Candidates are calculated one after another until one has a minimum direct gap of 0.4 eV, within 0.1 eV. The pool holds 13 crystals of space group P-3m1 that contain bismuth. The method is PBE in VASP. Each candidate has a volume per atom from earlier calculations. These values are collected in the table.

| candidate | volume per atom (Å³) |
|---|---|
| SrMg2Bi2 | 32.693 |
| LaGa2BiO6 | 14.236 |
| Cs4NbBiCl12 | 37.054 |
| LaSc2BiO6 | 15.144 |
| Bi2O3 | 15.803 |
| LaAl2BiO6 | 13.497 |
| Li3Bi2PS6 | 19.923 |
| Cs4TaBiCl12 | 37.352 |
| ScBi3O6 | 16.540 |
| Na3Bi2PS6 | 22.630 |
| Cs4BiSbCl12 | 38.112 |
| Cs4TaBiF12 | 23.658 |
| YbMg2Bi2 | 30.135 |

Earlier results for crystals of space group P-3m1 that contain bismuth show a trend. Those with a larger volume per atom mostly have a smaller minimum direct gap. This guides the choice of candidate. The first candidate is ScBi3O6. Its minimum direct gap comes out as 1.4 eV. The target is lower. Hence YbMg2Bi2 is tried, whose volume per atom is larger at 30.135 Å³. Its value is 0.4 eV. The crystal matches the target within the tolerance. No further candidates are needed.